## Pressure as a control on the lattice parameter a of InCuCl4 (P2/m)

We sought the pressure at which the lattice parameter a of InCuCl4 (P2/m) reached 5.264 Å to within 0.030 Å, using PBE+D3(BJ) calculations in the unnamed code. The available runs covered 0, 2, 4 and 8 GPa and no other settings.

The search began at 8 GPa, with a result of 5.205 Å. The value was too low. Since pressure usually shortens the lattice parameters, the next run used 4 GPa, which gave 5.366 Å. No available setting reached the target of 5.264 Å within the tolerance. It lay between the results for the neighbouring settings 4 GPa and 8 GPa, of which 8 GPa was closer at 5.205 Å. Drawing a straight line between the two gave about 6.5 GPa.